Task: find which of 14 iodine-doped crystals had a substitution energy of -0.31 eV, within 0.05 eV. The substitution energy was calculated with SevenNet-0 in SevenNet 0.13.0, one candidate at a time.

Known from previous calculations, the change in volume per atom of the candidates was as follows.

```
candidate  crystal structure                                                             defect  change in volume (%)
AgBiTe2                 R-3m                                          I-doped, cell of 28 atoms                  0.90
MgZn5Te6                  Cm                                          I-doped, cell of 24 atoms                  0.55
Mo3Te4                   R-3                                          I-doped, cell of 28 atoms                  1.01
MgCdTe2                P-4m2                                          I-doped, cell of 32 atoms                  0.49
Zn5Se2S3                 R3m                                          I-doped, cell of 30 atoms                  3.22
NbPbS2              P6_3/mmc                                          I-doped, cell of 32 atoms                  1.90
Se                    P3_121  I-doped, −1% biaxial strain in the (0001) plane, cell of 27 atoms                  3.49
ZnCdSe2                 P3m1                                          I-doped, cell of 36 atoms                  1.44
Li2Se           antifluorite                                          I-doped, cell of 48 atoms                  3.07
Pb2SeS                  R-3m                                          I-doped, cell of 28 atoms                  2.44
CdS                   P6_3mc                                          I-doped, cell of 48 atoms                  1.68
Cd3TeSeS                P3m1                                          I-doped, cell of 24 atoms                  0.47
MgZn4Se4S                R3m                                          I-doped, cell of 30 atoms                  1.94
SnPb4Se5                R-3m                                          I-doped, cell of 40 atoms                  1.62
```

The next candidate was chosen using earlier results for iodine-doped crystals, in which a larger change in volume per atom mostly came with a higher substitution energy. The first crystal calculated was I-doped CdS, with a result of 0.13 eV. The last result was above the target. Next was I-doped MgZn5Te6, chosen for its smaller change in volume per atom of 0.55 %, and it gave -0.22 eV. To bring the value down toward the target, a smaller change in volume per atom was tried: I-doped Cd3TeSeS, at 0.47 %, which gave -0.33 eV. That matched the target of -0.31 eV within the tolerance, and the search among crystals stopped here.